Searching among crystals of space group C2 for a chosen volume per atom

There are 14 crystals of space group C2 to choose from, and the target is a volume per atom of 10.7 Å³, within 0.2 Å³. Each candidate gets its own PBE+U calculation in VASP 6.6.1.

Known values of mean atomic mass for all candidates are collected below.

| candidate | mean atomic mass (u) |
|---|---|
| SrV3B4O12 | 23.8 |
| In2NiO4 | 50.3 |
| Li4Cr3FeO8 | 23.0 |
| Cs2VMo3O12 | 44.3 |
| BaCrNiF7 | 38.1 |
| Na2Ni2O3F2 | 27.7 |
| LiV2GaO7 | 26.4 |
| SrCr2B2O7 | 27.1 |
| Rb2VMo3O12 | 39.0 |
| Ca6VCo3O12 | 30.0 |
| Fe8Ni3CuO16 | 33.7 |
| FeAg5Ge2O8 | 54.3 |
| CdFeTe3O8 | 52.2 |
| LiTaNiO4 | 44.4 |

A useful pattern holds for crystals of space group C2 in earlier results: a higher mean atomic mass mostly comes with a larger volume per atom.

The first candidate is Na2Ni2O3F2, and its volume per atom comes out as 14.9 Å³.

Since the value is above the target, Li4Cr3FeO8 follows, its mean atomic mass of 23.0 u being lower. It returns 9.2 Å³.

Going by a straight line through the last two results, the target should sit at a mean atomic mass of about 24.2 u. Next comes SrV3B4O12 (23.8 u), giving 10.6 Å³.

This crystal fits, and the search ends here.